This section traces a search for the biaxial strain in the (0001) plane at which the minimum direct gap of Pb4SeS3 (R-3m) equals 1.215 eV, within 0.009 eV, based on PBE0 calculations performed in VASP 6.6.1. All calculations start from crystal structures that were first relaxed with PBEsol. Calculations are available only at the following settings: -3, -2, -1 and 0 %.

The search opens with a run at -2 %, which gives 1.154 eV. The value lies below the target. Since one run alone cannot show the direction, we try -1 % next and obtain 1.211 eV. The value falls within the tolerance, and the search stops here, having used two runs.